Searching among crystals of three elements for a crystal with a chosen Fermi velocity

This search looks among 10 crystals of three elements for a Fermi velocity of 2.945 ×10⁵ m/s within 0.200 ×10⁵ m/s. Each candidate is calculated in turn with AM05 in SIESTA.

Each candidate's mean nearest-neighbour distance, taken from earlier calculations, appears in the following table.

| candidate | structure | mean nearest-neighbour distance (Å) |
|---|---|---|
| LiCu2Ge | Heusler | 2.51 |
| NbMoN2 | P-6m2 | 2.17 |
| CuSbSe2 | P3m1 | 2.49 |
| TaMoC2 | P4/mmm | 2.19 |
| Mn2NCl | P3m1 | 1.95 |
| YTlAu2 | Heusler | 3.01 |
| Cd2SbCl | R-3m | 2.94 |
| LiTiO2 | R-3m | 2.06 |
| LiVO2 | R-3m | 2.01 |
| Ti2AlMo | Heusler | 2.73 |

The choice of candidates draws on earlier results for crystals of three elements, in which those with a larger mean nearest-neighbour distance mostly show a higher Fermi velocity.

A first calculation on TaMoC2 yields 7.086 ×10⁵ m/s. Too high. Next is Mn2NCl, whose mean nearest-neighbour distance of 1.95 Å is smaller, with a result of 1.887 ×10⁵ m/s. From the last two results, a straight line points to a mean nearest-neighbour distance of about 2.00 Å. Closest to that is LiVO2, with 2.01 Å, which gives 2.891 ×10⁵ m/s. Here the result is within the tolerance around the target 2.945 ×10⁵ m/s, so this is the crystal sought.